Calculations with PBEsol in GPAW determine which pressure brings the minimum direct gap of BaMgSe2 (R-3m) to 2.205 eV, within 0.010 eV. For this search, runs are limited to 0, 2, 4 and 6 GPa.

At 2 GPa, the first calculation yields 2.042 eV. This is below the target. One run does not show which direction raises the value, so a second run is made at 4 GPa. It gives 2.139 eV. Fitting a straight line to the last two results puts the target near 5.4 GPa. The run is made at 6 GPa, the nearest available setting, and gives 2.212 eV. The value is within the tolerance. The search ends.